Search among crystals that contain silicon for a target effective hole mass

A crystal with an effective hole mass of 1.74 mₑ, to within 0.07 mₑ, is to be found among 10 crystals that contain silicon. Each candidate is calculated in turn with r2SCAN in GPAW. Values of the band gap from earlier calculations are given below for all candidates.

| candidate | structure | band gap (eV) |
|---|---|---|
| Cu2SiSe3 | Cc | 0.68 |
| HfSi2GeO8 | P-1 | 3.48 |
| Zn3SiGe2C3S3 | P31c | 1.82 |
| Rb3SiH7 | P4/mbm | 3.24 |
| ZrHfSi2O8 | Immm | 2.22 |
| Si9Ge | I-4 | 0.76 |
| Si5SnC6 | C2 | 1.76 |
| Hf2SiGeO8 | Cmm2 | 3.39 |
| Hf3SiO8 | Immm | 3.31 |
| Hf4Ti2SiGeO16 | P-4m2 | 4.31 |

Among crystals that contain silicon, a larger band gap has mostly been found together with a larger effective hole mass in earlier results, and the selection was guided accordingly.

Zn3SiGe2C3S3 is calculated first. An effective hole mass of 0.52 mₑ is obtained.

Since the value is too low, a candidate with a larger band gap is chosen. Rb3SiH7 (3.24 eV) gives 1.11 mₑ.

The last value lies below the target. Moving to a larger band gap, Hf2SiGeO8 (3.39 eV) is calculated, and 2.09 mₑ is obtained.

With the result too high, Hf3SiO8 is taken next, as its band gap of 3.31 eV is smaller. It gives 1.74 mₑ.

The target of 1.74 mₑ is matched within the tolerance by this crystal, and the search was closed after four runs.